## How the pressure can bring In2CdGeO6 (P-6m2) to a wanted change in volume per atom

This part of the report searches for the pressure that gives In2CdGeO6 (P-6m2) a change in volume per atom of -4.726 %, within 0.200 %, based on calculations with LDA in VASP. Only the settings 2.5, 5, 7.5 and 10 GPa were available for the runs.

I started with a run at 10 GPa, which gives -5.913 %.

A value below the target was obtained in the first run, which used a setting at one end of the range. The search is therefore continued on the one remaining side, with 5 GPa. The result is -3.265 %.

A straight line through the last two runs reaches the target at about 7.8 GPa, so the next run was made at the nearest available setting, 7.5 GPa, which gives -4.643 %.

This meets the target of -4.726 % within the tolerance, which brought the search to an end.